The target is a mean nearest-neighbour distance of 2.568 Å for Al8Cu3Pt (C222), within 0.002 Å. We calculate with PET-OMat-S in UPET to locate the biaxial strain in the (001) plane that gives it. Runs are available at -1.5, -0.75, 0, +0.75 and +1.5 % and at no other setting.

At 0 %, the first calculation yields 2.563 Å. With the value too low, the study turns to the side that the physics favours, because stretching a crystal usually moves its atoms apart. It runs +1.5 % and obtains 2.578 Å.

From the last two runs, a linear estimate puts the target at about +0.50 %. The run at +0.75 %, the nearest available setting, returns 2.571 Å. No available setting meets the tolerance. The neighbouring settings 0 % and +0.75 % bracket the target of 2.568 Å, yet both miss it. Of the two, +0.75 % comes closest at 2.571 Å. Linear interpolation places the target at about +0.47 %.

The next table gives each run from the description above in its original order.

```
strain (%)  mean nearest-neighbour distance (Å)
0                                         2.563
1.5                                       2.578
0.75                                      2.571
```